### Data on BeCl2 (CdI2 type): transverse strain versus strain along [1-100] under uniaxial stress

At which strain along [1-100] under uniaxial stress does the transverse strain of BeCl2 (CdI2 type) come to 0.4 %, within 0.1 %? The question was answered with PBE+D3(BJ) calculations carried out in ABINIT. Runs are available at -1.6, -0.8, +0.8 and +1.6 % and at no other settings, which means the setting in question can only be one of these.

The search begins at +0.8 %, where the result is -0.2 %. It is known that a crystal that is stretched in one direction usually shrinks across it. With the current value too low, this pointed the search toward -0.8 %, and the run there gave 0.2 %. Drawing a straight line through the two most recent points puts the target at roughly -1.60 %, and the run at -1.6 %, the nearest available setting, yields 0.5 %. The target of 0.4 % is reached at -1.6 %, which gives 0.5 %, after three runs.